The goal is to find, among 11 cadmium-doped crystals, one with a change in volume per atom of 2.00 % ± 0.10 %. Each candidate is calculated with PET-OMAD-S in UPET 0.3.1. Previous calculations provide the distance to the site's neighbours of every candidate, as listed below.

| candidate | crystal structure | defect | mean distance to neighbours (Å) |
|---|---|---|---|
| In3Ni2 | P-3m1 | Cd-doped, cell of 30 atoms | 2.882 |
| Tl2BiSbTe4 | P-1 | Cd-doped, cell of 32 atoms | 3.123 |
| Li11Mg | P-6m2 | Cd-doped, cell of 48 atoms | 2.998 |
| Ga3Sb2As | P3m1 | Cd-doped, cell of 24 atoms | 2.684 |
| Al5W | P6_322 | Cd-doped, cell of 36 atoms | 2.812 |
| LuInAu2 | Heusler | Cd-doped, cell of 32 atoms | 2.944 |
| Ga2InN3 | P3m1 | Cd-doped, cell of 36 atoms | 2.176 |
| LiTlNi2 | P6_3/mmc | Cd-doped, cell of 24 atoms | 2.557 |
| Al4CuPt | I422 | Cd-doped, cell of 24 atoms | 3.031 |
| AlCuO2 | R-3m | Cd-doped, cell of 28 atoms | 2.072 |
| In4AsP3 | R3m | Cd-doped, cell of 32 atoms | 2.535 |

For cadmium-doped crystals, earlier results link a larger distance to the site's neighbours to a smaller change in volume per atom in most cases. This trend guides which candidate is tried next. First, Cd-doped Ga3Sb2As is calculated, giving a change in volume per atom of 1.23 %. The result is below the target. We move to a smaller distance to the site's neighbours and try Cd-doped In4AsP3 (2.535 Å), which gives −0.15 %. This runs against the rule of thumb. The result for Cd-doped In4AsP3 lies further from the target, so the distance to the site's neighbours does not tell the whole story. Since the value is too low, we choose Cd-doped AlCuO2, whose distance to the site's neighbours is smaller at 2.072 Å. The result is 2.01 %. With this result, the sought crystal is found and the search is complete.